Looking among point defects in crystals that contain tungsten for one with a given change in volume per atom

Out of 10 point defects in crystals that contain tungsten, which one has a change in volume per atom of -0.78 % within 0.09 %? Candidates are calculated one at a time with PET-OMat-S+D3(BJ) in UPET to answer this. The table below lists the distance to the site's neighbours for each candidate, taken from earlier calculations.

```
candidate  crystal structure                                                              defect  mean distance to neighbours (Å)
W4Se7S                  P3m1                                          As-doped, cell of 36 atoms                           2.5645
WMo3Se4S4                 Cm                                                             16.7% V                           2.3979
WSe2                P6_3/mmc                                                            12.5% Rh                           2.5513
W4TeS7                  P3m1                                          Mo-doped, cell of 36 atoms                           2.4121
WSeS                   P-6m2                                                            8.33% Cl                           2.4962
CrWSe2S2                P3m1  As-doped, −2% biaxial strain in the (0001) plane, cell of 24 atoms                           2.4429
W4Se5S3                   Cm                                          Bi-doped, cell of 24 atoms                           2.8540
W4Te3Se5                P3m1                                          Bi-doped, cell of 36 atoms                           2.8535
WMo3Se7S                P3m1                                          Bi-doped, cell of 36 atoms                           2.8519
W3MoSe6S2               P3m1                                           I-doped, cell of 36 atoms                           2.7550
```

In earlier results for point defects in crystals that contain tungsten, those with a larger distance to the site's neighbours have mostly had a larger change in volume per atom as well, and this guides the choice here.

The search begins with Bi-doped W4Se5S3, for which the change in volume per atom is 2.18 %.

Being too high, this calls for a candidate with a distance to the site's neighbours that is smaller. WMo3Se4S4 with 16.7% V, at 2.3979 Å, gives -0.72 %.

This is the crystal we were looking for, so the search stops here.